The question is what share of Bi replaced by As brings the volume per atom of Mg3Bi2 (C2/m) to 25.693 Å³, give or take 0.300 Å³. It is settled by PBEsol calculations in VASP. Calculations are limited to 0, 25, 50, 75 and 100 %.

The first run, at 50 %, gives 24.390 Å³. That is too low, and one run does not show which way to go. A second run at 75 % gives 22.762 Å³.

A straight line through the last two runs reaches the target at about 30 %. The nearest available setting, 25 %, gives 25.902 Å³. That meets the target of 25.693 Å³ within the tolerance, so no further runs are needed.

Table of runs, in order of calculation.

```
share replaced (%)  volume per atom (Å³)
50                                24.390
75                                22.762
25                                25.902
```